The question here is which of 8 crystals that contain cobalt has a density of states near the Fermi level of 0.31 states/eV per atom, within 0.03 states/eV per atom. The density of states near the Fermi level is calculated one candidate at a time with vdW-DF2 in SIESTA 5.4.2. Before these calculations, all structures were relaxed with PBEsol. Each candidate's mean atomic mass, which is known beforehand, is given below.

| candidate | mean atomic mass (u) |
|---|---|
| CoNiSiGe (Pmc2_1) | 54.59 |
| Fe3CoNiPt (Pm) | 80.04 |
| MnCoNiPt (Pmmm) | 91.91 |
| CoRh (NiAs type) | 80.92 |
| Co3Pd (P-6m2) | 70.80 |
| Co2Ni (CdI2 type) | 58.85 |
| FeCo2Ni4Cu (Pmm2) | 59.00 |
| LaCo2B2 (I4/mmm) | 55.68 |

The choice of candidates is guided by earlier results for crystals that contain cobalt, in which a higher mean atomic mass mostly came with a higher density of states near the Fermi level.

1. The search begins with Fe3CoNiPt. Its calculated density of states near the Fermi level is 0.75 states/eV per atom.
2. The result lies above the target. We therefore move to a lower mean atomic mass and calculate FeCo2Ni4Cu (59.00 u), which yields 0.85 states/eV per atom.
3. The result for FeCo2Ni4Cu moved away from the target, against the rule of thumb. The mean atomic mass is evidently not all that counts, and the search continues. Since the value is too high, the next candidate is CoNiSiGe, with a lower mean atomic mass of 54.59 u. Its result is 0.33 states/eV per atom.

The search is complete after three runs, with this crystal as the result.